The question is which share of Si replaced by Ge gives Si3SnO8 (P2/m) a lattice parameter a of 4.34 Å, with a tolerance of 0.01 Å. Runs with rigid-ion Morse in LAMMPS settle it. The calculations cover only the settings 0, 33.3, 66.7 and 100 %.

We begin at 66.7 % and obtain 4.44 Å. Too high a value and only one run leave the direction open. A second calculation at 0 % returns 4.34 Å. With this value inside the tolerance, the search stops. It takes two runs in all.